A target maximum atomic spin moment among crystals of space group P4/mmm that contain fluorine

The task is to find, among 16 crystals of space group P4/mmm that contain fluorine, a crystal whose maximum atomic spin moment is 1.71 μB to within 0.10 μB. Candidates are computed one by one with PBE+U in VASP 6.6.1. For reference, the table below lists the volume per atom of every candidate, taken from earlier calculations.

| candidate | volume per atom (Å³) |
|---|---|
| Cs2MgCoF6 | 15.5 |
| LiNi5O5F | 9.3 |
| Na2MgCoF6 | 12.7 |
| CsKNi2F6 | 14.3 |
| K2MgCoF6 | 13.6 |
| Rb3MnFe2F9 | 15.6 |
| Rb3MnCu2F9 | 14.8 |
| Rb3ZnNi2F9 | 14.3 |
| K3MnAg2F9 | 16.5 |
| K3MnCu2F9 | 14.2 |
| KNaCoF4 | 14.9 |
| K2ZnCoF6 | 14.0 |
| Rb2MgCoF6 | 14.3 |
| Li5NiOF5 | 8.6 |
| Cs3FeCu2F9 | 17.3 |
| Na4CrCuF8 | 14.3 |

For crystals of space group P4/mmm that contain fluorine, previous results suggest that the maximum atomic spin moment is mostly larger where the volume per atom is larger. The choice is guided by this. Our first choice is K2MgCoF6. Its maximum atomic spin moment is 2.76 μB. The result lies above the target. We therefore move to Na2MgCoF6, with a smaller volume per atom of 12.7 Å³, and obtain 2.75 μB. That is too high, so next we take a crystal with a smaller volume per atom: LiNi5O5F, whose volume per atom is 9.3 Å³. It gives 1.75 μB. Since the result lies within the tolerance, this is the crystal sought and no further candidates need checking.